# Finding the right biaxial strain in the (001) plane for the in-plane stress of NiCu2Sn (Amm2)

Our aim was to tune the biaxial strain in the (001) plane until the in-plane stress of NiCu2Sn (Amm2) came within 0.4 GPa of 4.2 GPa. All runs were done in VASP 6.6.1 with PBEsol. The runs were limited to -2, -1, +1 and +2 %, so no other settings were available to us.

The run at -2 % comes out at -4.5 GPa. Since more stretching needs more tensile stress and our value was too low, it made sense to try -1 % next. That run gave -2.2 GPa. Drawing a straight line through the last two results puts the target near +1.8 %, so we ran the closest available setting, +2 %, and got 4.0 GPa. This meets the target of 4.2 GPa within the tolerance, which ends the search.

Below is a table of all the runs mentioned above, kept in the order in which they were run.

```json
[
  {"strain (%)": -2, "in-plane stress (GPa)": -4.5},
  {"strain (%)": -1, "in-plane stress (GPa)": -2.2},
  {"strain (%)": 2, "in-plane stress (GPa)": 4.0}
]
```